We search 10 crystals of space group Amm2 for a Debye temperature of 269 K. The tolerance is 20 K. Candidates are calculated one after the other with PET-OMat-S in UPET 0.3.1. Earlier calculations give the volume per atom of each candidate:

| candidate | volume per atom (Å³) |
|---|---|
| ZrHf2Cr3N6 | 10.609 |
| NbVTe5 | 34.998 |
| Fe2Ni2Pd3Pt | 13.569 |
| Mg6AgSb | 22.259 |
| PtIrRuMo3 | 15.053 |
| AlB3N4 | 7.136 |
| TiNbAl3RhRu4 | 14.389 |
| La2AlSi | 27.330 |
| ScZr5GaTe2 | 21.923 |
| TaNb4N5 | 11.081 |

Earlier results for crystals of space group Amm2 show that a larger volume per atom mostly goes with a lower Debye temperature. This guides the choice.

1. For ZrHf2Cr3N6, the first candidate, the Debye temperature is 535 K.
2. This is too high, so a crystal with a larger volume per atom is next: PtIrRuMo3, with 15.053 Å³. It gives 374 K.
3. Since the value is too high, we try ScZr5GaTe2. Its volume per atom of 21.923 Å³ is larger. The result is 314 K.
4. Linear estimate: a volume per atom of about 27.075 Å³. Nearest remaining candidate: La2AlSi, at 27.330 Å³. Result: 278 K.

It meets the target within the tolerance. The search ends after four runs.